Using r2SCAN+D3(BJ)-ATM in the unnamed code, we determine the thickness of a film with (11-20) faces at which RbSbF6 (R-3) attains an electron affinity of 3.851 eV, to within 0.030 eV. We compute this quantity only at 3.9, 7.7, 11.6 and 15.5 Å.

We start at 7.7 Å and obtain 3.769 eV. A second run at 3.9 Å gives 3.320 eV. It is needed because the first value is too low and one run does not show which way to move. The value departs further from the target, so the next run lies on the opposite side, at 15.5 Å. It yields 3.946 eV. We place the next run at 11.6 Å, between 7.7 Å and 15.5 Å, whose results bracket the target, and obtain 3.861 eV. The result meets the tolerance, and no further runs are needed.